This section finds the biaxial strain in the (0001) plane giving MgCdSn2O6 (R3) a volume per atom of 12.67 Å³, within 0.02 Å³, using MACE-MPA-0 calculations in MACE. Calculations are available only at 0, +1, +2 and +3 %.

A first calculation at +2 % gives 12.81 Å³. 0 % is chosen next. The value so far is too high, and stretching a crystal usually gives it more volume. The run with 0 % gives 12.51 Å³.

The last two runs, joined by a straight line, give an estimate of +1.1 %. At +1 %, the nearest setting available, the result is 12.66 Å³. This is within the tolerance, and the search ends.